Calculations with PBE in VASP 6.6.1 serve to find the share of Hg replaced by Cd at which the lattice parameter a of ZnHgS2 (Cm) equals 6.9698 Å within 0.0010 Å. Runs could be performed at 0, 33.3, 66.7 and 100 % and at no other settings.

A first calculation at 33.3 % gives 6.9772 Å. The value exceeds the target, and the way to go is not yet known. A run at 0 % gives 6.9867 Å. Drawn through the last two runs, a straight line meets the target at about 59 %. The next run is at 66.7 %, the nearest setting, and gives 6.9700 Å. This lies within the tolerance, and the search ends after three runs.

In order of execution, the runs are as follows.

| share replaced (%) | a (Å) |
|---|---|
| 33.3 | 6.9772 |
| 0 | 6.9867 |
| 66.7 | 6.9700 |